Aim of this experiment: find, among 14 crystals that contain sodium, one with a Fermi velocity of 11.16 ×10⁵ m/s (tolerance 0.40 ×10⁵ m/s). Method: PBE in Quantum ESPRESSO, one candidate after the other.

The table below lists the mean nearest-neighbour distance of each candidate, known from earlier calculations.

| candidate | mean nearest-neighbour distance (Å) |
|---|---|
| Na2CdPb (F-43m) | 3.2557 |
| NaBi (P4/mmm) | 3.4220 |
| NaVS2 (R-3m) | 2.5551 |
| NaTiO2 (R-3m) | 2.1529 |
| NaSb (P4/mmm) | 3.2908 |
| NaInO (P4/mmm) | 2.3073 |
| Na2SeO (P4/mmm) | 2.5507 |
| NaPb (P4/mmm) | 3.4192 |
| NaPb (CsCl type) | 3.3489 |
| NaAs (P4/mmm) | 3.0010 |
| NaVS2 (R3m) | 2.5545 |
| NaCuF2 (P4/mmm) | 2.2776 |
| NaGe2 (CdI2 type) | 2.7246 |
| NaVS2 (P-3m1) | 2.5591 |

To guide the choice, we rely on a trend seen in earlier results for crystals that contain sodium: where the mean nearest-neighbour distance is larger, the Fermi velocity is mostly higher as well.

We start with Na2SeO and obtain a Fermi velocity of 4.13 ×10⁵ m/s.

That is too low, so a crystal with a larger mean nearest-neighbour distance is next: NaPb (CsCl type), with a mean nearest-neighbour distance of 3.3489 Å. It gives 10.89 ×10⁵ m/s.

That meets the target of 11.16 ×10⁵ m/s, so the search stops with this crystal.